At which pressure does HgTe (rock salt) have a Fermi velocity of 8.40 ×10⁵ m/s? Tolerance 0.04 ×10⁵ m/s. Runs use PBEsol in GPAW 26.7.0. Note on geometry. Relaxed earlier with r2SCAN, a different method. The available settings are 0, 1, 2, 3 and 4 GPa. Nothing in between can be run.

First calculation at 1 GPa gives 8.21 ×10⁵ m/s. Value too low so far. Direction unknown, so tried 3 GPa. Got 8.63 ×10⁵ m/s.

A line through the last two points hits the target near 1.9 GPa. Closest option is 2 GPa. Got 8.42 ×10⁵ m/s. This meets the target of 8.40 ×10⁵ m/s. Done after three runs.

The runs above, listed in order:

| pressure (GPa) | mean Fermi velocity (×10⁵ m/s) |
|---|---|
| 1 | 8.21 |
| 3 | 8.63 |
| 2 | 8.42 |